The task: find the biaxial strain in the (001) plane at which ZrHfO4 (I-4m2) has a minimum direct gap of 4.73 eV, to within 0.02 eV. Each run is an r2SCAN calculation in VASP. The structures used here come from an earlier relaxation with PBEsol, a different method. The choice is limited to -1.5, 0, +1.5 and +3 %, the only settings at which runs can be made.

The search begins at 0 %, which gives 4.88 eV. The result lies above the target. A second run at −1.5 % shows which way to go: it gives 5.04 eV.

A straight line through the last two runs reaches the target at about +1.4 %. The nearest available setting is +1.5 %, which gives 4.74 eV. This meets the target within the tolerance, and the search ends.